At which pressure does the lattice parameter a of Zn2TeSe (P3m1) come to 4.07 Å, within 0.01 Å? We answered this with PBEsol calculations in GPAW. Only 0, 2, 4, 6 and 8 GPa are available as settings for the runs.

Starting at 0 GPa, we obtain 4.13 Å. It is known that pressure usually shortens the lattice parameters. The result so far was too high, so the next setting was 4 GPa. This gave 4.04 Å. From a straight line through the last two results, the target lies at about 2.7 GPa. At 2 GPa, the closest setting, the value is 4.08 Å. This is within the tolerance, and the search ends.